The aim of this search is to find the pressure at which the density of NbMoSeS3 (P3m1) reaches 5.156 g/cm³, within 0.010 g/cm³. Each run is a rev-vdW-DF2 calculation in CP2K. Runs are available only at the following settings: 0, 0.5, 1, 1.5 and 2 GPa.

The first run, at 2 GPa, gives 5.353 g/cm³. The next setting follows from the fact that pressure raises the density. Since the value so far is too high, the run is made at 1.5 GPa, and the result is 5.308 g/cm³. A linear estimate from the last two results places the target near −0.19 GPa. The next run is therefore at 0 GPa, the closest setting available, and it gives 5.151 g/cm³. This result is within the tolerance, so the search ends here.

Here is the complete set of runs from this workflow, arranged by the order of execution.

```
pressure (GPa)  density (g/cm³)
2                         5.353
1.5                       5.308
0                         5.151
```